Adjusting biaxial strain in the (001) plane to reach a chosen minimum direct gap in Sr2HfTiO6 (P4mm)

Goal: a minimum direct gap of 2.52 eV (tolerance 0.01 eV) for Sr2HfTiO6 (P4mm), by adjusting the biaxial strain in the (001) plane. Method: PBEsol in VASP. Calculations can be carried out at 0, +1.5, +3 and +4.5 % and at no other setting.

The first run, at 0 %, gave 2.66 eV. I started at the end of the available range and got a value that was too high. That leaves only the settings on one side, and I continued with +1.5 %, which gave 2.59 eV. A straight line through the last two runs reaches the target at about +3.0 %. The nearest available setting is +3 %, which gave 2.52 eV. The result lies within the tolerance of the target, so no further runs are needed.